Calculations with mBJ in VASP 6.6.1, done for one candidate at a time, are used to find which of 10 crystals that contain zinc has an effective hole mass of 0.645 mₑ, within 0.080 mₑ. Structural relaxation preceded the calculations and was done with r2SCAN. Listed below is the minimum direct gap for each candidate, as found in earlier calculations.

```
candidate                  minimum direct gap (eV)
ZnGeN2 (Pna2_1)                              2.959
Mg4Zn3O7 (R-3m)                              4.263
ZnGe2SnO7 (C2)                               4.198
MgZnCd2S4 (P3m1)                             2.969
Zn5SeS4 (I-4m2)                              3.399
ZnTlF3 (cubic perovskite)                    5.401
Zn6Al3GaO12 (Cm)                             3.146
Zn2Cd2TeSeS2 (Amm2)                          1.921
Mg3Zn3Al4N8 (C2)                             3.282
CaZnC2O6 (R-3)                               7.075
```

Earlier results for crystals that contain zinc show that those with a larger minimum direct gap mostly also have a larger effective hole mass. This guides the choice of candidates.

The search begins with MgZnCd2S4, which gives 0.742 mₑ. This is too high, so a crystal with a smaller minimum direct gap comes next: ZnGeN2, whose minimum direct gap is 2.959 eV. It gives 0.638 mₑ. At 0.638 mₑ, the value for ZnGeN2 meets the target of 0.645 mₑ, found after two runs.